Calculations with GLLB-SC, performed in GPAW 26.7.0, are used to find the pressure at which TaNbO5 (C2/m) has a minimum direct gap of 4.11 eV, allowing a deviation of 0.01 eV. Before these calculations, the structures had been relaxed with r2SCAN. Calculations are available only at the settings 0, 2, 4 and 6 GPa.

A first calculation at 0 GPa gives a value of 4.05 eV. The result of the first run, made at an end of the range, is too low. Only settings on one side are left, and 4 GPa comes next, giving 4.11 eV. The result falls within the tolerance, which ends the search after two runs.